For SiGe (Ama2), the strain along [100] under uniaxial stress is sought that yields a uniaxial stress of 2.265 GPa, with a tolerance of 0.300 GPa. Answers are obtained from LDA calculations carried out with CP2K. In the present work, only the settings -1.6, -0.8, +0.8 and +1.6 % were accessible to calculation.

An initial calculation at -1.6 % yields -2.609 GPa. The value obtained so far is too low. Since more stretching needs more tensile stress, the next run used -0.8 %, which gave -1.279 GPa. From a linear estimate through the last two points, the target is expected near +1.33 %. We therefore run at +1.6 %, the closest available setting, and obtain 2.400 GPa. With this result inside the tolerance, the search is complete after three runs in total.

All runs described above are collected in the table below, in chronological order.

<table>
<tr><th>strain (%)</th><th>uniaxial stress (GPa)</th></tr>
<tr><td>-1.6</td><td>-2.609</td></tr>
<tr><td>-0.8</td><td>-1.279</td></tr>
<tr><td>1.6</td><td>2.400</td></tr>
</table>